Finding the share of Si replaced by Ge at which the mean nearest-neighbour distance of NiSi2 (fluorite) is 2.3975 Å, within 0.0060 Å, took several r2SCAN calculations in VASP 6.6.1, which I describe below. Runs are possible only at 0, 37.5, 50, 75 and 100 %, so that is the set of settings to choose from.

My starting point was 37.5 %, and the result there was 2.3652 Å. This was below the target, but with only one run I could not tell which direction to take, so I tried 0 % next and got 2.3323 Å.

The last two runs, joined by a straight line, point to about 74 %. I ran the nearest setting available, 75 %, which came out at 2.4284 Å. A linear estimate from the last two runs gives roughly 51 %, and since 50 % is the nearest available setting, I ran that and obtained 2.3988 Å. Since this lies within the tolerance, the search was complete after four runs.